Which of 11 crystals of four elements has a minimum direct gap of 3.83 eV, within 0.20 eV? The minimum direct gap is calculated for one candidate at a time, with PBE in GPAW 26.7.0. Structural relaxation was done beforehand, with PBEsol.

The table below lists the mean atomic mass of each candidate, which is already known.

```
candidate	structure	mean atomic mass (u)
LaIn2AsO6	P-3m1	53.95
BaSrCa2Sn2	Pmn2_1	90.42
HgPb3SeS3	Pm	124.67
BaSrHf2O6	Fm-3m	67.79
CdBiBrO2	P2_1/m	86.66
Sr2HfTiO6	P4/m	49.76
Li2BeSiO4	Pc	14.37
Sc2AlGaO6	R3	28.26
BaSrZr2O6	Pmm2	50.34
Al4SbAs2P	Pmm2	51.31
Al3Ga2As2P3	Cm	46.32
```

Within crystals of four elements, those with a higher mean atomic mass have mostly shown a smaller minimum direct gap in earlier results, and this guides the search.

1. For CdBiBrO2, the first candidate, the calculated minimum direct gap is 2.87 eV.
2. The value falls short of the target, so the next choice is BaSrHf2O6, whose mean atomic mass is lower at 67.79 u. Its result is 3.70 eV.

That matches the target of 3.83 eV, so this is the crystal that was sought.